Our goal is a band gap of 2.3 eV, within 0.2 eV, and the candidates are 13 crystals that contain rubidium. Each is calculated separately with rSCAN using Quantum ESPRESSO 7.5. It should be kept in mind that the geometries come from a prior relaxation with r2SCAN.

Each candidate's mean atomic mass, known beforehand, appears in the table that follows.

```
candidate          structure  mean atomic mass (u)
Rb2S            antifluorite                  67.7
RbAgCl2                P-3m1                  66.1
RbO                 P6_3/mmc                  50.7
RbO                    P-62m                  50.7
CsRbCd2Br6             Fm-3m                  92.3
RbCdBr3     cubic perovskite                  87.5
CsRbZrF6               P-3m1                  47.1
Rb3SiH7               P4/mbm                  26.5
RbO3F                    R3m                  30.5
RbCdBr3               P6_3mc                  87.5
RbKCa2F6               Fm-3m                  31.9
RbKCd2F6               Fm-3m                  46.3
RbNbO3                  Amm2                  45.3
```

Earlier results for crystals that contain rubidium show that those with a higher mean atomic mass mostly have a smaller band gap. This trend guides the choice of which candidate to try next.

For the first candidate, CsRbZrF6, the band gap is found to be 7.7 eV. Because the last value is too high, the next candidate should have a higher mean atomic mass. CsRbCd2Br6, at 92.3 u, is chosen and yields 1.2 eV. That result is too low, so a crystal with a lower mean atomic mass comes next: RbCdBr3 (cubic perovskite), whose mean atomic mass is 87.5 u. It gives 1.2 eV. Because the last value is too low, the next candidate should have a lower mean atomic mass. Rb2S, at 67.7 u, is chosen and yields 2.2 eV. This crystal is therefore the one the search was looking for.